Sought: the biaxial strain in the (001) plane at which Fe6Co5Ni (Cmmm) has a mean nearest-neighbour distance of 2.4153 Å, within 0.0005 Å. Calculations with PBEsol in the unnamed plane-wave code. The available settings are limited to -1, -0.5, 0, +0.5 and +1 %.

First run at 0 % gives 2.4177 Å. -1 % comes next, because the value is too high and stretching a crystal usually moves its atoms apart. It yields 2.4136 Å. The last two runs, joined by a straight line, put the target near -0.59 %. At -0.5 %, the closest setting available: 2.4154 Å. The search is complete after three runs, as this result lies within tolerance.